Among 11 crystals with the rock-salt structure, we look for one with a Young's modulus of 542 GPa, within 20 GPa. Each candidate is calculated in turn, using optB86b-vdW in VASP 6.6.1.

We already have the mean nearest-neighbour distance for each candidate from previous calculations:

| candidate | mean nearest-neighbour distance (Å) |
|---|---|
| YAs | 2.90 |
| VC | 2.07 |
| PbS | 2.98 |
| TaC | 2.23 |
| HfN | 2.26 |
| YBi | 3.14 |
| YN | 2.44 |
| YSb | 3.08 |
| SnSb | 3.08 |
| ZnO | 2.15 |
| YP | 2.82 |

Earlier results for crystals with the rock-salt structure show that those with a larger mean nearest-neighbour distance mostly have a lower Young's modulus. This guides the choice of the next candidate. For the first candidate, YP, the calculation gives 151 GPa. Since this falls short, we choose a candidate with a smaller mean nearest-neighbour distance, namely VC (2.07 Å). Its result is 539 GPa. That matches 542 GPa within the tolerance, so this crystal is the one sought, found after two runs.